# NbW2MoSe8 (P-6m2): adjusting biaxial strain in the (0001) plane to obtain a required mean nearest-neighbour distance

At which biaxial strain in the (0001) plane does the mean nearest-neighbour distance of NbW2MoSe8 (P-6m2) reach 2.536 Å, within 0.001 Å? This is determined here through PBE+D3(BJ) calculations in GPAW. The admissible settings are limited to -4.5, -3, -1.5 and 0 %.

A first calculation is made at -3 %, with the result 2.529 Å. At this stage the result is too low. It is known that stretching a crystal usually moves its atoms apart. The search therefore moves to -1.5 %, where the value is 2.537 Å. The target is thereby reached within the tolerance, which ends the search after a total of two runs.